Among 11 crystals that contain barium, we look for a minimum direct gap of 0.47 eV, within 0.10 eV. One candidate at a time, PBEsol calculations in GPAW 26.7.0 give the minimum direct gap. Earlier calculations give the formation energy for every candidate, as the following table shows.

| candidate | structure | formation energy (eV/atom) |
|---|---|---|
| Ba3SeO2 | P-3m1 | −2.277 |
| BaFe2SnO6 | R3 | −1.678 |
| BaZrP2O8 | P-3m1 | −2.871 |
| BaTi2SnO6 | Imm2 | −2.755 |
| Ba2TaBiO6 | Pmm2 | −2.461 |
| BaAg2S2 | P-3m1 | −0.896 |
| BaSrHfTiO6 | Pmm2 | −3.291 |
| BaTiO3 | I4/m | −3.019 |
| BaMg2Sb2 | P-3m1 | −0.781 |
| BaMg2F6 | P-3m1 | −3.434 |
| BaCaSn2O6 | I-42m | −2.278 |

We choose candidates using a trend from earlier results for crystals that contain barium: where the formation energy is higher, the minimum direct gap is mostly smaller.

First comes Ba2TaBiO6, with a result of 2.22 eV. We need a lower result, so we take BaFe2SnO6, with a higher formation energy of −1.678 eV/atom. The calculation gives 0.47 eV. The search therefore ends with this crystal as the one we are looking for.